Calculations with PBE, performed in VASP 6.6.1 for one candidate at a time, are used to find which of 15 crystals of space group R3 that contain oxygen has a minimum direct gap of 3.442 eV to within 0.100 eV. Values of the formation energy from earlier calculations are listed below for all candidates.

```
candidate,formation energy (eV/atom)
MgZnSiSnO6,-2.083
Mg2TiSiO6,-2.822
ScInBi2O6,-1.872
MgZnGe2O6,-1.845
RbLiNb2O6,-2.569
Hf2AgSbO6,-2.363
TiCd2GeO6,-1.837
K2BiSbO6,-1.415
LiTa2CuO6,-2.372
LaAl2SbO6,-2.675
LuSc3Al2Ga2O12,-2.951
Mg2ZrSiO6,-2.872
YGa3O6,-2.207
TiAg2WO6,-1.739
Al3GaO6,-2.712
```

The choice of candidates is guided by earlier results for crystals of space group R3 that contain oxygen, in which a higher formation energy mostly accompanies a smaller minimum direct gap.

The first calculation, for LuSc3Al2Ga2O12, gives 4.410 eV. Since the result is too high, the search moves to a higher formation energy. The candidate LiTa2CuO6, whose formation energy is -2.372 eV/atom, gives 1.146 eV. A linear estimate from the two latest results gives a formation energy of approximately -2.779 eV/atom. Of the candidates not yet calculated, Mg2TiSiO6 lies nearest at -2.822 eV/atom, and it yields 3.416 eV. This crystal therefore meets the target of 3.442 eV, and the search concludes after three runs.